To identify, among 16 crystals that contain calcium, a crystal with a Young's modulus of 25 GPa to within 5 GPa, MACE-MPA-0 calculations in MACE are carried out for one candidate after another.

Previous calculations provide the mean nearest-neighbour distance for all of the candidates. These values are given below.

| candidate | structure | mean nearest-neighbour distance (Å) |
|---|---|---|
| Ba2SrCa3Hg4 | Pm | 3.31 |
| CaAl2Ga2 | Imm2 | 2.70 |
| CaLi6Cl8 | Fm-3m | 2.64 |
| Ca3CdC4O12 | P-1 | 1.51 |
| CaLaAl2O6 | Fm-3m | 2.05 |
| Ca2MgSe3 | Immm | 2.86 |
| CaSO3 | Pnma | 1.72 |
| CaMg9Fe2 | P6/mmm | 2.83 |
| SrCaPI | Pmm2 | 2.89 |
| CaY2CrO6 | R-3 | 2.04 |
| CaZr2Pb2 | P4/nmm | 3.10 |
| CaZnO2 | R3m | 2.07 |
| CaHg | CsCl type | 3.29 |
| CaCu3Os4O12 | Im-3 | 2.02 |
| CaSnSe2 | R-3m | 3.01 |
| CaZnCd2O4 | Amm2 | 2.11 |

Earlier results for crystals that contain calcium show that those with a larger mean nearest-neighbour distance mostly have a lower Young's modulus, and this guides the choice of candidate.

The first candidate is CaHg, whose Young's modulus comes out at 45 GPa. Being too high, the result points towards a larger mean nearest-neighbour distance. The choice falls on Ba2SrCa3Hg4 (3.31 Å), which gives 26 GPa. This crystal therefore meets the requirement, and the search is complete.